Runs with PW91 in GPAW were used to locate the biaxial strain in the (001) plane at which the mean nearest-neighbour distance of AlInAsP (Pmm2) equals 2.4801 Å to within 0.0010 Å. Only -1.5, -0.75, 0, +0.75 and +1.5 % are available as settings for the runs.

The first run, at 0 %, gives 2.4730 Å. So far the value is too low. The next setting follows from the fact that stretching a crystal usually moves its atoms apart, which points to +1.5 %. Its result is 2.4862 Å. A linear estimate from the last two points puts the target near +0.81 %. The closest setting that can be run is +0.75 %, and it gives 2.4796 Å. That result is within the tolerance of the target, which ends the search.